Goal: find, among 11 crystals with the rock-salt structure, a crystal whose density is 3.846 g/cm³ within 0.500 g/cm³. Calculations use PBE in VASP, one candidate at a time. Candidates and their known mean atomic mass:

```
candidate  mean atomic mass (u)
BP                        20.89
CuMo                      79.75
AgCl                      71.66
FeMo                      75.90
LaH                       69.96
PtC                      103.55
AgBr                      93.89
PtB                      102.95
AgI                      117.39
AlGa                      48.35
ScH                       22.98
```

Previous data on crystals with the rock-salt structure link a higher mean atomic mass to a higher density in most cases, and that steers which candidate comes next.

For CuMo, the first candidate, the calculated density is 8.571 g/cm³.

The result lies above the target, so the search moves to a lower mean atomic mass. AlGa, at 48.35 u, gives 4.130 g/cm³.

Found it. This crystal meets the tolerance after two runs.